Among 10 crystals that contain hafnium, a crystal with a band gap of 1.76 eV, within 0.20 eV, was sought. Candidates were calculated one after another with revPBE in Quantum ESPRESSO. Prior to these calculations, PBE had been used to relax the crystal structures.

The mean atomic mass of each candidate was already known and is listed in the following table.

```
candidate             mean atomic mass (u)
HfSn2Pb3O9 (P4/mmm)                     79
Hf2Pt2SeS7 (Cm)                         88
HfN (rock salt)                         96
Ba2Hf4SnPbO12 (Pmm2)                    75
Zr2Hf3N5 (R-3m)                         79
Hf2RuN3 (P-3m1)                         83
Hf3SnO8 (P-4m2)                         65
ZrHfGe2O8 (I-4)                         45
HfIrSi2 (Pmn2_1)                       107
HfO2 (P2_1/c)                           70
```

Earlier results for crystals that contain hafnium showed that those with a higher mean atomic mass mostly had a smaller band gap, and this guided the choice of candidates. First, Ba2Hf4SnPbO12 was calculated, with a result of 3.36 eV. The value exceeded the target, and Hf2Pt2SeS7, whose mean atomic mass of 88 u was higher, was calculated next. It gave 0.66 eV. A straight line through the last two results gave about 83 u for the mean atomic mass at the target. The candidate left closest to this was Hf2RuN3, at 83 u, and it gave 0.00 eV. Contrary to the rule of thumb, Hf2RuN3 moved the result away from the target. The mean atomic mass evidently did not decide the outcome on its own, and the search went on. As the result lay below the target, HfSn2Pb3O9 was taken next for its lower mean atomic mass of 79 u, and it gave 1.63 eV. This was the crystal that had been sought, and the search ended there.